For LaYGeI2 (R3m), the question is what biaxial strain in the (0001) plane gives a minimum direct gap of 0.62 eV, within 0.01 eV. Runs at different settings were calculated in VASP 6.6.1 with PBE+D3(BJ). Only a fixed set of settings is available for the runs, namely 0, +1, +2 and +3 %.

At 0 %, the first calculation gives 0.41 eV. Since the first result was too low and it came from the setting at the very end of the range, the search had to move in the only direction left. This led to +1 %, which gave 0.48 eV.

Drawing a straight line through the last two results puts the target at about +3.0 %. The closest available setting is +3 %, and there the value is 0.61 eV. This is within the tolerance of the target, so the search ends here.